Finding the pressure that gives YRh (CsCl type) the wanted density

The question here is at which pressure the density of YRh (CsCl type) reaches 8.368 g/cm³, within 0.050 g/cm³. Calculations with r2SCAN in VASP are used to answer it. Runs are possible at 0, 2, 4 and 8 GPa and at no other setting.

At 0 GPa, the first calculation gives 7.978 g/cm³.

With the result too low, the choice of the next setting follows from the fact that pressure raises the density. Running 2 GPa gives 8.111 g/cm³.

Drawing a straight line through the last two results gives about 5.9 GPa for the target. The closest setting that can be run is 4 GPa. It gives 8.237 g/cm³.

The straight line through the last two points crosses the target at about 6.1 GPa. Running at 8 GPa, the closest available setting, gives 8.472 g/cm³.

Since 4 GPa and 8 GPa are adjacent settings and their results enclose 8.368 g/cm³ without meeting the tolerance, no setting satisfies the search. The nearest result, 8.472 g/cm³, belongs to 8 GPa. Linear interpolation between the two results suggests about 6.2 GPa for 8.368 g/cm³.

The table below lists every run described above, in the order in which they were carried out.

```
pressure (GPa)  density (g/cm³)
0                         7.978
2                         8.111
4                         8.237
8                         8.472
```